I wanted to find out which of 8 crystals of four elements had a mean nearest-neighbour distance of 3.22 Å, within 0.03 Å. The candidates were calculated one at a time with PBE in VASP. The table below gives the mean atomic mass of every candidate, which was known before the search.

| candidate | mean atomic mass (u) |
|---|---|
| TaMoCN (P4/mmm) | 75.7 |
| CrFeNi2P2 (P-62m) | 47.9 |
| Zr4V4ReW3 (C2/m) | 108.9 |
| CaTi2PbO6 (I-42m) | 43.9 |
| Cs2AgSbI6 (P4/mmm) | 125.7 |
| HfRu2MoN2 (P4mm) | 84.1 |
| ZnCdSn2Sb4 (Aem2) | 112.8 |
| GaAgB4C4 (P2/m) | 26.9 |

Earlier results showed a trend for crystals of four elements: those with a higher mean atomic mass mostly had a larger mean nearest-neighbour distance. This guided which candidate was tried.

1. For the first candidate, HfRu2MoN2, the mean nearest-neighbour distance was 2.07 Å.
2. The value was too low. The next candidate therefore had a higher mean atomic mass: Cs2AgSbI6, with 125.7 u, which gave 3.22 Å.

This crystal was therefore the one sought, found after two runs.